**Screening crystals that contain niobium for a given shear modulus**

Which of 10 crystals that contain niobium has a shear modulus of 39.7 GPa, within 4.0 GPa? We compute the shear modulus one candidate at a time with PET-OMAD-S in UPET. Each candidate's formation energy, from earlier calculations:

| candidate | formation energy (eV/atom) |
|---|---|
| NbN (WC type) | -1.351 |
| TaNbP2 (R-3m) | -0.593 |
| HfTa2Nb2C5 (Imm2) | -0.753 |
| ZrNb2CN2 (P3m1) | -1.209 |
| TiNb3C4 (Pm-3m) | -0.728 |
| HfNb3Si4 (Pmm2) | -0.459 |
| Hf3NbN4 (Cmmm) | -1.756 |
| NbPdSi (Pnma) | -0.770 |
| TiNbAl4Cu2 (P-4m2) | -0.222 |
| NbMo (R-3m) | 0.291 |

Among crystals that contain niobium, a higher formation energy has mostly gone with a lower shear modulus in earlier results. The choice follows this.

First up is Hf3NbN4: 152.4 GPa. Since the value is too high, we pick TaNbP2 with its higher formation energy (-0.593 eV/atom) and obtain 55.2 GPa. A straight line through the last two results puts the target at a formation energy of about -0.408 eV/atom. Closest among those left is HfNb3Si4 (-0.459 eV/atom), which gives 64.0 GPa. Contrary to the rule of thumb, HfNb3Si4 moved the result away from the target. The formation energy alone does not decide, and the search continues. Since the value is too high, we pick TiNbAl4Cu2 with its higher formation energy (-0.222 eV/atom) and obtain 54.3 GPa. From a straight line through the last two points, the formation energy should be near 0.135 eV/atom. We choose NbMo, with 0.291 eV/atom, and obtain 42.4 GPa. This lies close enough to the target of 39.7 GPa, which makes this crystal the answer.